Among 14 sheets that contain iodine, we search for an ionisation energy of 5.437 eV, with a tolerance of 0.050 eV. The ionisation energy is calculated for one candidate after another, with PBE+D3(BJ) in GPAW 26.7.0. For each candidate, the band gap is already known from earlier calculations. The table shows these values.

```
candidate	form	band gap (eV)
BiIO	3 layers	1.550
HgI2	3 layers	1.371
PbI2	turned 180°, I over I	2.422
BiI3	4 layers	2.386
YIO	2 layers	3.485
AgI	3 layers	1.476
BiSbS2I2	2 layers	1.617
TeI	2 layers	0.687
NbI2O	single layer	0.802
CaMg2I6	2 layers	3.606
SI2O6	2 layers	2.002
MgPb3I8	2 layers	2.506
SrPbI2Br2	2 layers	2.803
CdGeI4	3 layers	1.881
```

Earlier results for sheets that contain iodine show a trend. Those with a larger band gap mostly have a higher ionisation energy. I used this to choose the next candidate. The first candidate is CaMg2I6. Its ionisation energy comes out as 6.385 eV. The result is above the target. The next candidate should have a smaller band gap. We choose SI2O6, at 2.002 eV. It gives 7.280 eV. SI2O6 did not behave as expected. Its result is further from the target. This shows that band gap is not the only factor. We keep searching. Since the result is too high, we look for a smaller band gap. TeI has 0.687 eV. Its result is 5.383 eV. From the last two results, a straight line suggests a band gap near 0.724 eV. We take NbI2O, whose band gap is 0.802 eV. The result is 5.242 eV. The result for NbI2O moved away from the target. This goes against the rule of thumb. So band gap is not all that counts. We continue the search. Since the result is too low, we look for a larger band gap. AgI has 1.476 eV. Its result is 5.453 eV. The value is close enough to 5.437 eV. This crystal is the answer.